This search asks which pressure gives ZnCdSeS (Pmm2) a density of 5.18 g/cm³, within 0.01 g/cm³. The calculations are done with PBEsol in VASP 6.6.1. Runs can be done at 0, 0.5, 1 and 1.5 GPa, but not at any setting in between or beyond.

The search begins at 0 GPa, with a result of 5.11 g/cm³. The current result is too low. Given that pressure raises the density, the setting 0.5 GPa is the sensible next step, and it yields 5.15 g/cm³.

A straight line through the last two runs reaches the target at about 0.87 GPa. The nearest available setting is 1 GPa, which gives 5.18 g/cm³. That falls close enough to 5.18 g/cm³, and the search is done.